Calculations with PET-MAD-S 1.6, run in UPET 0.3.1, were set up to find the biaxial strain in the (001) plane at which the mean nearest-neighbour distance of HfTi2WSi4 (Pm) reached 2.42 Å, give or take 0.01 Å. Only a fixed set of settings was available for the simulations: -3, -1.5, 0, +1.5 and +3 %.

The first run, at 0 %, gave 2.47 Å. The value so far was too high. Since stretching a crystal usually moves its atoms apart, the next run used −1.5 %, which gave 2.45 Å. Drawing a straight line through the two latest results suggested about −3.8 %. The nearest setting, −3 %, gave 2.42 Å. This result fell within the tolerance, so no further runs were needed. In all, the search took three runs.

The table below lists every run described above, in the order in which it was made.

```
strain (%)  mean nearest-neighbour distance (Å)
0                                          2.47
−1.5                                       2.45
−3                                         2.42
```